Setting the minimum direct gap of SrAgOF (P4/nmm) through the pressure

Calculations with HSE06@PBE in GPAW are used to find the pressure that brings the minimum direct gap of SrAgOF (P4/nmm) to 1.576 eV, within 0.010 eV. Structural relaxation preceded these calculations and used PBE. Calculations are available only at the following settings: 0, 2, 4 and 8 GPa.

At 0 GPa, the first run yields 1.538 eV. A value that is too low at an extreme setting leaves one direction open. The search moves to 2 GPa, which gives 1.605 eV. Between the adjacent settings 0 GPa and 2 GPa the result passes through 1.576 eV, but neither setting gives a value within the tolerance. The best available choice is 2 GPa, at 1.605 eV. The target would be reached at about 1.1 GPa on a straight line between the two results.